The surface energy of Co2Ag (I4/mmm) as a function of thickness of a film with (110) faces

We search for the thickness of a film with (110) faces that brings the surface energy of Co2Ag (I4/mmm) to 1.609 J/m², with a tolerance of 0.005 J/m². Each run uses PET-OMat-S in UPET. Only the settings 3.8, 5.7, 7.5 and 9.4 Å are available for runs.

We start at 7.5 Å and obtain 1.514 J/m². The result falls short of the target. A second run at 5.7 Å is needed to see the trend, and it yields 1.550 J/m². The direction was right, the step too short. Going further to 3.8 Å gives 1.611 J/m². The value is close enough to the target, so the search ends after three runs.